Which of 12 films with (11-20) faces has an ionisation energy of 4.940 eV, within 0.040 eV? Calculations with LDA in PySCF answer this, one candidate at a time. The crystal structures used here had been relaxed beforehand with PBE. The band gap of each candidate is already known from earlier calculations and is listed in the following table.

| candidate | crystal structure | film | band gap (eV) |
|---|---|---|---|
| SnPb2Se2S(11-20) | P3m1 | 6.5 Å | 0.5 |
| InSb(11-20) | wurtzite | 9.4 Å | 0.9 |
| CdSnTe2(11-20) | R-3m | 4.4 Å | 0.8 |
| Al5AsP4(11-20) | R3m | 3.9 Å | 2.2 |
| InBP2(11-20) | P3m1 | 3.7 Å | 0.8 |
| Hg2TeSe(11-20) | P3m1 | 9.1 Å | 0.7 |
| SnC(11-20) | P3m1 | 3.6 Å | 0.4 |
| SiC2(11-20) | P3m1 | 5.9 Å | 0.3 |
| AlInAs2(11-20) | R3m | 4.2 Å | 1.7 |
| Pb2TeS(11-20) | R-3m | 4.4 Å | 1.4 |
| GeSn4Te4Se(11-20) | R3m | 4.4 Å | 0.8 |
| GeSn2Pb(11-20) | P3m1 | 4.6 Å | 0.3 |

Earlier results for films with (11-20) faces show that those with a larger band gap mostly have a higher ionisation energy as well, and this guides the choice among the candidates. We begin with Pb2TeS(11-20), for which the calculation gives 5.141 eV. As the last result is too high, we move to InSb(11-20), whose band gap is smaller at 0.9 eV, and obtain 4.941 eV. This meets the target 4.940 eV within the tolerance, and the search among the crystals concludes after two runs.